Comparing crystals that contain sulfur against a target Debye temperature

Among 9 crystals that contain sulfur, we look for one with a Debye temperature of 572.26 K, within 10.00 K, calculating each candidate separately with PET-OMAD-S in UPET. For every candidate, the mean atomic mass is known in advance and given below.

| candidate | mean atomic mass (u) |
|---|---|
| Mg3Cd5Hg2Se8S2 (Pm) | 86.60 |
| ZnCu2PbS4 (Pmn2_1) | 65.99 |
| ZnGa4As4S (R3m) | 67.60 |
| LiGaS2 (P-3m1) | 35.20 |
| LiIn2BiS2 (I-4m2) | 84.95 |
| Li3PSe2S2 (Fmm2) | 34.23 |
| MgS (rock salt) | 28.18 |
| Pb4Te2SeS (C2/m) | 149.38 |
| ZnCd4SeS4 (Cm) | 72.22 |

Among crystals that contain sulfur, a higher mean atomic mass mostly goes with a lower Debye temperature, according to earlier results. The search uses this to choose the next candidate.

The search begins with ZnGa4As4S. Its Debye temperature is 316.33 K. Since the value is too low, we turn to MgS, with a lower mean atomic mass of 28.18 u. The result is 568.84 K. This crystal is the one that was looked for, and the search ends here.